# A wanted density for HfTi3Si4 (Pmmm) by adjusting the biaxial strain in the (010) plane

At which biaxial strain in the (010) plane does the density of HfTi3Si4 (Pmmm) reach 5.770 g/cm³, within 0.004 g/cm³? Runs with PBE in Quantum ESPRESSO answer this. The available settings are 0, +1.5, +3 and +4.5 %. No other setting can be run.

First, +1.5 %: the run gives 5.797 g/cm³.

It is known that stretching a crystal usually lowers its density. Because the current value is too high, the next run used +4.5 % and obtained 5.768 g/cm³. This is within the tolerance. The search is complete after two runs.